### Screening crystals that contain hafnium for a crystal with a given maximum zone-centre phonon frequency without LO shift

We screen 11 crystals that contain hafnium for a maximum zone-centre phonon frequency without LO shift of 593 cm⁻¹, allowing 30 cm⁻¹, with sequential PET-OMat-S calculations in UPET 0.3.1.

Earlier calculations give the following values of volume per atom for the candidates.

| candidate | volume per atom (Å³) |
|---|---|
| SrCaHfBiO6 (F-43m) | 15.309 |
| HfZnPd6 (P4/mmm) | 15.591 |
| HfGeN2 (C2/m) | 12.916 |
| Hf3Ti3Al6C10 (P-3m1) | 11.396 |
| Zr4Hf3N7 (C2/m) | 11.931 |
| HfNbAs4 (Cm) | 19.354 |
| HfTaSi3Ge (Cm) | 16.133 |
| HfNiPb (half-Heusler) | 19.880 |
| Hf2TaWN2 (P4mm) | 14.205 |
| Hf3Si3N8 (C2) | 11.858 |
| Hf4Si3Ge (P2/m) | 18.117 |

The choice of candidates follows a trend seen in earlier results for crystals that contain hafnium. In these, a larger volume per atom usually comes with a lower maximum zone-centre phonon frequency without LO shift.

Our first calculation, for Hf3Ti3Al6C10, gives 841 cm⁻¹. To bring the value down, we move to Hf2TaWN2, which has a larger volume per atom (14.205 Å³). Its result is 492 cm⁻¹. From a straight line through the two most recent results, the target corresponds to a volume per atom of about 13.392 Å³. The closest remaining crystal is HfGeN2 (12.916 Å³), with a result of 635 cm⁻¹. After three runs, we close the search without a suitable crystal. To meet the target of 593 cm⁻¹, the crystal needs a volume per atom between 12.916 Å³ and 14.205 Å³ according to the data and the search rule. No remaining candidate falls in this interval, and HfGeN2 comes closest at 635 cm⁻¹.